Which of 12 crystals that contain selenium has a band gap of 2.7 eV within 0.1 eV? To answer this, the band gap was calculated candidate by candidate using HSE06@PBE in GPAW 26.7.0. The structures used in these calculations had previously been relaxed with PBE. The candidates and their known values of mean atomic mass are given in the table below.

```
candidate	mean atomic mass (u)
Mg2Zn2SeS3 (P3m1)	44.32
Cs2Y2Cd2TeSe5 (Amm2)	99.24
ZnCdSe2 (P-4m2)	83.93
Zn6Se5S (Cm)	68.27
MgPbSeS (P3m1)	85.63
Zn3HgSe2S2 (P3m1)	77.35
Zn2Be2SeS3 (P3m1)	40.49
Ga2Se2S (P1)	65.89
Pb6Te3Se2S (C2)	151.33
In2CdTe2Se2 (C2)	107.88
YAgSe2 (P3m1)	88.68
Zn3CdTe2Se2 (Cmm2)	90.21
```

Earlier results for crystals that contain selenium show that those with a higher mean atomic mass mostly have a smaller band gap. This trend guided the choice of candidates. The calculation for ZnCdSe2, taken first, yields 1.5 eV. Since the value falls short of the target, Zn2Be2SeS3 was taken next because of its lower mean atomic mass of 40.49 u. The result is 3.1 eV. Connecting the last two results by a straight line gives a mean atomic mass of about 51.35 u for the target. The next candidate, Mg2Zn2SeS3 (44.32 u), gives 2.8 eV. Mg2Zn2SeS3 meets the target with 2.8 eV, after three runs.